Among 13 crystals that contain tin, I looked for one with a mean nearest-neighbour distance of 2.0454 Å to within 0.0300 Å, running MACE-MPA-0 in MACE 0.3.16 on one candidate after the other. For each candidate the mean atomic mass is already available, as listed here.

<table>
<tr><th>candidate</th><th>structure</th><th>mean atomic mass (u)</th></tr>
<tr><td>GeSnBi2Sb2Te8</td><td>P2</td><td>133.8</td></tr>
<tr><td>InCuSn2</td><td>P-6m2</td><td>103.9</td></tr>
<tr><td>Ti2FeSnC</td><td>P4/mmm</td><td>56.5</td></tr>
<tr><td>CaCdSn2O6</td><td>R3</td><td>48.6</td></tr>
<tr><td>Mn3Au3Sn2</td><td>Amm2</td><td>124.1</td></tr>
<tr><td>Ba2GeSnO6</td><td>P4/mmm</td><td>56.2</td></tr>
<tr><td>Ba2NbSnO6</td><td>I4/m</td><td>58.2</td></tr>
<tr><td>Si2GeSnTe8</td><td>P3</td><td>105.7</td></tr>
<tr><td>Si6SnPb</td><td>R3m</td><td>61.8</td></tr>
<tr><td>Zn3SnO4</td><td>Cm</td><td>47.4</td></tr>
<tr><td>SnSe2</td><td>rutile</td><td>92.2</td></tr>
<tr><td>CoNiSn8</td><td>C222</td><td>106.7</td></tr>
<tr><td>Li8SnPbO8</td><td>Amm2</td><td>28.3</td></tr>
</table>

Among crystals that contain tin, a higher mean atomic mass has mostly gone with a larger mean nearest-neighbour distance in earlier results, so the next candidate is chosen accordingly. Starting with Ba2GeSnO6, the calculated mean nearest-neighbour distance is 2.1592 Å. To bring the value down, the next candidate has a lower mean atomic mass: Zn3SnO4 (47.4 u). The result is 2.0294 Å. With this result inside the tolerance, the search is complete after two runs.